## Matching a wanted electron affinity within films that contain gallium

Which of these 15 films that contain gallium has an electron affinity of 3.4 eV, within 0.1 eV? We calculate the electron affinity one candidate at a time with PBEsol in SIESTA. For each candidate, the mean nearest-neighbour distance is already known from earlier calculations, as listed here.

\begin{tabular}{lrrr}
\hline
candidate & crystal structure & film & mean nearest-neighbour distance (Å) \\
\hline
GaCuSe2(110) & I-42d & 3.9 Å & 2.37 \\
GaInBiSb(11-20) & R3m & 4.5 Å & 2.72 \\
GaInSb2(11-20) & P3m1 & 6.7 Å & 2.71 \\
GaInO3(10-10) & P6\_3/mmc & 11.4 Å & 1.98 \\
GaAs(110) & zinc blende & 6.0 Å & 2.47 \\
GaInBiAs(11-20) & P3m1 & 8.7 Å & 2.58 \\
GaAgSe2(110) & I-42d & 8.4 Å & 2.45 \\
LiGaO2(001) & I4\_1/amd & 6.4 Å & 1.99 \\
Ga2PN(11-20) & R3m & 7.0 Å & 2.03 \\
Ga2SbAs(11-20) & R3m & 8.3 Å & 2.52 \\
LuMg2ScGa2(110) & – & 9 Å, Lu at the surface & 2.75 \\
Ga2InSbAs2(11-20) & P3m1 & 4.3 Å & 2.51 \\
GaInP2(11-20) & P3m1 & 10.0 Å & 2.40 \\
MgScGa(110) & – & 9 Å, Sc at the surface & 2.73 \\
GaInSbAs(11-20) & R3m & 4.4 Å & 2.55 \\
\hline
\end{tabular}

We can use what is known for films that contain gallium. In earlier results, those with a larger mean nearest-neighbour distance mostly had a smaller electron affinity, so that is how we pick.

1. The first candidate is GaInP2(11-20), and its electron affinity comes out as 3.8 eV.
2. Too high, which points to a larger mean nearest-neighbour distance. GaInBiAs(11-20), at 2.58 Å, gives 3.8 eV.
3. Above the target, so a larger mean nearest-neighbour distance is next: LuMg2ScGa2(110) with 2.75 Å. Result: 3.3 eV.

The search stops with this crystal, since it is the one we were looking for.